Memo: biaxial strain in the (100) plane needed to reach a target density for PbO (Pbcm)

To find the biaxial strain in the (100) plane that brings the density of PbO (Pbcm) to 9.462 g/cm³ (within 0.020 g/cm³), a series of r2SCAN+rVV10 calculations was run in VASP. Only the following settings can be checked: 0, +1.2, +2.4 and +3.6 %.

First, at 0 %: 9.646 g/cm³. So far the value is too high, and stretching a crystal usually lowers its density. On that basis +2.4 % is next. Outcome: 9.316 g/cm³. Drawing a straight line through the last two results puts the target near +1.3 %. At +1.2 %, the nearest setting available, the result is 9.473 g/cm³. Since this is within tolerance, the search ends after three runs.

For reference, the runs are tabulated here in the sequence in which they were carried out.

| strain (%) | density (g/cm³) |
|---|---|
| 0 | 9.646 |
| 2.4 | 9.316 |
| 1.2 | 9.473 |